The task is to determine the thickness of a film with (010) faces that brings the electron affinity of SrW2O6 (C2/m) to 3.34 eV, allowing a deviation of 0.04 eV. Each run is an HSE06 calculation in the unnamed plane-wave code. Consider only 4.4, 8.8, 13.2 and 17.6 Å, since runs at any other setting are not possible here.

We begin at 13.2 Å and obtain 4.08 eV.

The value is above the target, and a single point gives no direction. We therefore try 17.6 Å, which gives 4.15 eV.

The previous change went the wrong way. Going to the other side, at 8.8 Å, gives 3.74 eV.

The value moved toward the target but did not reach it, so we continue to 4.4 Å. The result is 3.34 eV.

This lies within the tolerance, and the search ends.

The runs described above are listed below in the order in which they were made.

```
thickness (Å)	electron affinity (eV)
13.2	4.08
17.6	4.15
8.8	3.74
4.4	3.34
```